Which of 13 films that contain indium has a band gap of 0.580 eV, within 0.050 eV? The band gap is calculated with PBEsol in VASP, one candidate at a time. Earlier calculations give the mean nearest-neighbour distance of each candidate, listed in the table below.

| candidate | crystal structure | film | mean nearest-neighbour distance (Å) |
|---|---|---|---|
| InSb(100) | Imm2 | 14.0 Å | 2.994 |
| ScGa2InO6(10-10) | P-3m1 | 5.7 Å | 1.943 |
| AlInTe3(0001) | R-3 | 19.5 Å | 2.798 |
| In6Sn(100) | C2/m | 11.2 Å | 3.173 |
| LuInCu2(110) | Heusler | 6.8 Å | 2.734 |
| Al3GaInP5(11-20) | R3m | 7.8 Å | 2.353 |
| In5As3N2(110) | – | 11 Å, N at the surface | 2.371 |
| GaInSbP(11-20) | R3m | 8.5 Å | 2.461 |
| MnInNi2(110) | Heusler | 8.4 Å | 2.491 |
| In2AgAsSe2(100) | I-4m2 | 10.7 Å | 2.591 |
| In3As2N(11-20) | P3m1 | 8.1 Å | 2.368 |
| ScAl2InN4(010) | – | 12 Å, Sc at the surface | 1.947 |
| Sc2Al2InN5(100) | C2/m | 17.6 Å | 2.056 |

For films that contain indium, earlier results suggest that the band gap tends to be smaller when the mean nearest-neighbour distance is larger. We let this guide the search. The first candidate is ScAl2InN4(010), and its band gap comes out as 1.291 eV. We are above the target, so we move to Al3GaInP5(11-20), with a larger mean nearest-neighbour distance of 2.353 Å. Its result is 1.254 eV. This is too high, so we turn to a crystal with a larger mean nearest-neighbour distance: LuInCu2(110), with 2.734 Å. It gives 0.000 eV. A straight line through the last two results puts the target at a mean nearest-neighbour distance of about 2.558 Å. Of the remaining crystals, In2AgAsSe2(100) comes nearest (2.591 Å), and it gives 0.000 eV. The value falls short, which points to a crystal with a smaller mean nearest-neighbour distance. For In3As2N(11-20) (mean nearest-neighbour distance 2.368 Å) the calculation yields 0.558 eV. That matches the target of 0.580 eV, and the search is complete.